Among 13 crystals of space group R-3m, one with a formation energy of −1.5530 eV/atom to within 0.1000 eV/atom is sought. Candidates are calculated one after another, using PBEsol in GPAW. The candidates and their known mean atomic mass are listed below.

| candidate | mean atomic mass (u) |
|---|---|
| Cs2CdPbBr3Cl3 | 93.1 |
| NbW4 | 165.7 |
| AgRu | 104.5 |
| BaSnF4 | 55.3 |
| CsZnCl3 | 60.9 |
| ZrMn2Ru4Mo | 87.7 |
| Ru3Sn2 | 108.1 |
| InAg | 111.3 |
| Mg3P2O8 | 20.2 |
| Lu2HfB6 | 65.9 |
| HfTaC2 | 95.9 |
| LuYAg6 | 113.9 |
| Ir4SiGe | 144.9 |

Within crystals of space group R-3m, earlier results associate a higher mean atomic mass mostly with a higher formation energy, which guides the choice.

1. Starting with InAg, the calculated formation energy is 0.0069 eV/atom.
2. This is above the target, so a crystal with a lower mean atomic mass is taken next: BaSnF4, with a mean atomic mass of 55.3 u. It gives −3.0072 eV/atom.
3. The last two results, taken on a straight line, reach the target at a mean atomic mass of approximately 82.3 u. The candidate closest to this value is ZrMn2Ru4Mo (87.7 u), for which the result is −0.0272 eV/atom.
4. A straight line through the last two results places the target at a mean atomic mass of about 71.1 u. Of the remaining candidates, Lu2HfB6 comes closest, at 65.9 u, and gives −0.8574 eV/atom.
5. From the last two results, a linear estimate locates the target at a mean atomic mass of about 47.6 u. CsZnCl3, at 60.9 u, is the closest candidate left and gives −1.5649 eV/atom.

The result agrees with the target of −1.5530 eV/atom within the tolerance, and this crystal is therefore the one that was sought.